### Matching a target mean nearest-neighbour distance in Pb (bcc) by varying the share of Pb replaced by Ag

For Pb (bcc), the aim is a mean nearest-neighbour distance of 3.303 Å within 0.030 Å. The share of Pb replaced by Ag is varied, and each setting is calculated with r2SCAN in GPAW. The available settings for this search are 0, 25, 50, 75 and 100 %, so the answer has to be taken from these alone.

We begin at 75 %, which yields 2.967 Å. Because the value lies below the target and the direction is not yet known, we add a run at 100 %. It yields 2.831 Å. Moving the other way, to 25 %, gives 3.301 Å. This lies within the tolerance, which completes the search.

For reference, every run from the preceding steps is collected here in chronological order.

```json
[
  {"share replaced (%)": 75, "mean nearest-neighbour distance (Å)": 2.967},
  {"share replaced (%)": 100, "mean nearest-neighbour distance (Å)": 2.831},
  {"share replaced (%)": 25, "mean nearest-neighbour distance (Å)": 3.301}
]
```